This entry searches 12 crystals that contain arsenic for one with a minimum direct gap of 0.47 eV, within 0.06 eV. Candidates are calculated one by one with optB86b-vdW in VASP. The crystal structures come from an earlier relaxation with r2SCAN.

Candidates and their known mean atomic mass:

```
candidate    structure  mean atomic mass (u)
Al3As2P         Cmc2_1                  43.6
Al2BAsP2         I-4m2                  33.6
LiAsO3             R-3                  26.0
AlGa2As3          P3m1                  65.2
AlGa2SbAs2        Imm2                  73.0
Al5GaAs6          P3m1                  54.5
Al3In2As3P2        R3m                  59.7
Ga3AsP2           P3m1                  57.7
TaNb2AsO10          Pm                  43.0
Al3Ga5As8           Cm                  64.3
Ga3AlAs4           R3m                  67.0
Ga3As2P         Cmc2_1                  65.0
```

For crystals that contain arsenic, earlier results indicate that the minimum direct gap is mostly smaller where the mean atomic mass is higher. The search uses this to decide which candidate to try.

Ga3As2P is calculated first. It gives 0.85 eV. This is too high. The next candidate is AlGa2SbAs2, whose mean atomic mass is higher, at 73.0 u. It gives 0.38 eV. Linear estimate: a mean atomic mass of about 71.5 u. Nearest remaining candidate: Ga3AlAs4, with 67.0 u. Result: 0.62 eV. The search ended without a match after three runs. The results so far and the search rule place the wanted mean atomic mass between 67.0 u and 73.0 u. None of the untried candidates falls in that range. The closest result was that of AlGa2SbAs2, with 0.38 eV.